### Search of films with (10-10) faces for a target surface energy

Which of 10 films with (10-10) faces has a surface energy of 0.832 J/m² within 0.080 J/m²? Candidates are calculated one at a time with PBE in VASP.

Mean nearest-neighbour distance for each candidate, from earlier calculations:

| candidate | crystal structure | film | mean nearest-neighbour distance (Å) |
|---|---|---|---|
| Mg2Zn(10-10) | P-62m | 18.5 Å | 2.86 |
| VP(10-10) | NiAs type | 13.6 Å | 2.36 |
| ScAlN2(10-10) | R-3m | 4.4 Å | 1.94 |
| TaNbC2(10-10) | R-3m | 3.7 Å | 2.10 |
| MnSb(10-10) | NiAs type | 7.1 Å | 2.70 |
| Ti(10-10) | hcp | 5.1 Å | 2.74 |
| CdSn2Te3(10-10) | P-3m1 | 11.6 Å | 2.98 |
| NaS(10-10) | P-62m | 11.1 Å | 2.47 |
| VWN2(10-10) | P-3m1 | 7.3 Å | 2.05 |
| V3CN2(10-10) | P-3m1 | 10.1 Å | 1.94 |

Within films with (10-10) faces, earlier results link a larger mean nearest-neighbour distance to a lower surface energy in most cases. The selection relies on this.

Candidate 1: ScAlN2(10-10). Result: 2.530 J/m². The result is above the target, so the next candidate has a larger mean nearest-neighbour distance: MnSb(10-10), at 2.70 Å. It gives 0.796 J/m². This crystal is the one sought. The search is complete.